### Selecting a crystal from crystals of three elements by its minimum direct gap

Goal: one of 16 crystals of three elements with a minimum direct gap of 3.62 eV, within 0.10 eV. Candidates are calculated singly with optB88-vdW in CP2K 2026.2. Earlier calculations provide the volume per atom for all candidates, as follows.

| candidate | structure | volume per atom (Å³) |
|---|---|---|
| Si3Ge3N8 | P-6 | 11.6 |
| CaTiO3 | cubic perovskite | 11.6 |
| Ge3I5Br | P3m1 | 36.5 |
| YTlSe2 | R-3m | 29.3 |
| AlB7P8 | Pmm2 | 17.3 |
| GaAlSb2 | P-4m2 | 30.3 |
| AlB7N8 | Pmm2 | 9.6 |
| SrCN2 | R-3m | 17.4 |
| Li2W2O7 | P-1 | 12.4 |
| Si2PbN4 | P2_1/m | 13.3 |
| Mo2SeS3 | P3m1 | 19.0 |
| Al3AsP2 | P3m1 | 21.6 |
| Mg4ZrN4 | P-43m | 13.7 |
| RbAuCl4 | P2_1/c | 29.2 |
| HfNCl | R-3m | 16.9 |
| CsCdCl3 | cubic perovskite | 29.7 |

In earlier results for crystals of three elements, the minimum direct gap mostly went down when the volume per atom went up. This guides the search.

I start with Ge3I5Br, which gives 1.67 eV. The result is below the target. Next is Al3AsP2, with a smaller volume per atom of 21.6 Å³, which gives 2.42 eV. Below the target. A crystal with a smaller volume per atom comes next, Li2W2O7 with 12.4 Å³, giving 3.65 eV. This crystal meets the target, and I end the search.